At which strain along [001] under uniaxial stress does the band gap of Cd5TeSe2S2 (I-4m2) equal 0.50 eV, within 0.01 eV? Calculations with optB88-vdW in VASP 6.6.1 settle it. The geometries were not relaxed in these runs. They had been relaxed with PBEsol before. Only -4.5, -3, -1.5 and 0 % can be used. Other settings are not available for runs.

The first run is at 0 %. It gives 0.41 eV.

The first run used the setting at one end of the range. Its value was too low. Only settings on one side remain. The next run uses -3 %. It gives 0.50 eV. The result meets the target of 0.50 eV within the tolerance. The search stops after two runs.